This search concerns W (bcc) and its c-axis product of resistivity and mean free path. The target is 7.64 ×10⁻¹⁶ Ω m², with a tolerance of 0.05 ×10⁻¹⁶ Ω m². The setting to vary is the biaxial strain in the (111) plane, and the runs use LDA in VASP. We can run calculations at the following settings only: -2, -1, +1 and +2 %.

We begin with a run at -1 %. This gives 7.20 ×10⁻¹⁶ Ω m². This is too low. With one run, the right direction is unknown. The second run uses +1 %. Its result is 7.50 ×10⁻¹⁶ Ω m². Drawing a straight line through the last two results gives about +1.9 % for the target. The nearest setting available is +2 %. It yields 7.76 ×10⁻¹⁶ Ω m². Settings +1 % and +2 % sit next to each other in the range. Their results bracket the target of 7.64 ×10⁻¹⁶ Ω m². Yet both are outside the tolerance. We report +2 % as the closest, with 7.76 ×10⁻¹⁶ Ω m². A linear estimate between them gives about +1.5 %.